The task is to pick out, from 10 crystals that contain antimony, a crystal whose volume per atom is 24.19 Å³ within 0.70 Å³. Each candidate is calculated in turn with PBE+D3, using CP2K 2026.2. Here are the candidates with their mean atomic masses, which are known in advance:

| candidate | mean atomic mass (u) |
|---|---|
| AlIn3SbN3 (R3m) | 66.90 |
| Al2GaInSb2AsP (Cm) | 73.49 |
| In2SbN (R3m) | 91.35 |
| B3SbAsP (P3m1) | 43.35 |
| Bi3SbTe6 (R3m) | 151.43 |
| Al5In3Sb4As2P2 (Cm) | 73.64 |
| GaIn2Sb2As (Imm2) | 102.97 |
| SbTe3 (R3m) | 126.14 |
| BiSbO4 (Cmmm) | 65.79 |
| InBiSb6Te12 (Pm) | 129.28 |

For crystals that contain antimony, earlier results suggest that the mean atomic mass and the volume per atom mostly rise together: a higher mean atomic mass tends to mean a larger volume per atom. I chose the candidates with this in mind. I started with B3SbAsP, which gave 14.51 Å³. That is too low, so the next candidate has a higher mean atomic mass: In2SbN, with 91.35 u. It gave 24.55 Å³. Since that is close enough to 24.19 Å³, this crystal is the one the search was meant to find, and the search ends after two runs.